**Density of NbMoTe2Se2 (P-6m2) as a function of pressure**

This section determines, by LDA calculations in GPAW, the pressure that brings the density of NbMoTe2Se2 (P-6m2) to 8.021 g/cm³ within 0.030 g/cm³. Runs can be performed at 0, 1.5, 3 and 4.5 GPa, and at no other setting.

Starting at 0 GPa, the result is 7.590 g/cm³. The current result is too low, and pressure raises the density. The search therefore moves to 3 GPa. Result: 8.037 g/cm³. With this result the target of 8.021 g/cm³ is reached within the tolerance, and the search stops. Exact 8.021 g/cm³: about 2.89 GPa, by interpolation between runs.